It is to be determined at which thickness of a film with (110) faces the surface energy of TiNiSi (half-Heusler) is 2.65 J/m², with a tolerance of 0.01 J/m². MACE-MPA-0+D3(BJ) calculations in MACE are used for this. Only the settings 3.9, 5.9, 7.9 and 9.9 Å are available for the runs.

A first run was made at 9.9 Å, giving 2.69 J/m². As the value from the first run, made at the edge of the available settings, was too high, only settings on one side are left to be considered. The run with 7.9 Å gives 2.68 J/m².

Since the last step moved in the right direction but fell short, a run further on, at 3.9 Å, was made and gave 2.58 J/m². As the target is enclosed by the runs at 3.9 Å and 7.9 Å, the setting 5.9 Å between them was chosen. It gave 2.66 J/m². The value is accepted, since it falls within the tolerance of the target. The search ends after four runs.

A summary of all runs is given below, arranged in the order of their execution.

```
thickness (Å)  surface energy (J/m²)
9.9                             2.69
7.9                             2.68
3.9                             2.58
5.9                             2.66
```